I looked for a crystal among 12 crystals that contain hafnium whose minimum direct gap is 2.03 eV, allowing 0.10 eV either way, using PBEsol in VASP on one candidate at a time.

Below is the formation energy of each candidate, taken from earlier calculations.

\begin{tabular}{lr}
\hline
candidate & formation energy (eV/atom) \\
\hline
NaLaHf2O6 (Pmm2) & -3.359 \\
Ce2HfO6 (I4/mmm) & -3.527 \\
Mg3Hf4SnO12 (Im-3) & -3.079 \\
Mg2ZrHfO6 (I4/m) & -2.920 \\
HfSi3Ge2N8 (Cm) & -0.767 \\
BaSrHfTiO6 (F-43m) & -3.359 \\
SrHfO3 (R-3c) & -3.507 \\
Y2Hf2O7 (C2/m) & -3.595 \\
Sr2HfPbO6 (C2/m) & -2.659 \\
NaLiHfMoO6 (R3) & -2.534 \\
Mg2HfSnO6 (P4/mmm) & -2.159 \\
HfNiO3 (R3c) & -2.422 \\
\hline
\end{tabular}

In earlier results for crystals that contain hafnium, the formation energy and the minimum direct gap mostly move in opposite directions, with a higher formation energy usually meaning a smaller minimum direct gap. This guides my choice.

I start with BaSrHfTiO6, which gives 2.43 eV. The result is too high. Next is Mg3Hf4SnO12, whose formation energy is higher at −3.079 eV/atom, and it gives 3.99 eV. The rule of thumb fails for Mg3Hf4SnO12: the result moved away from the target. Clearly the formation energy is not all that matters. I keep searching. To bring the value down I go to a higher formation energy: Mg2HfSnO6 at −2.159 eV/atom gives 1.19 eV. The last two results define a straight line that reaches the target at a formation energy of about −2.435 eV/atom. Of the candidates not yet calculated, HfNiO3 (−2.422 eV/atom) is closest, and its result is 1.25 eV. Too low, so I move to a lower formation energy and pick Mg2ZrHfO6 (−2.920 eV/atom). The result is 2.04 eV. This crystal meets the target within the tolerance, and I stopped after five runs.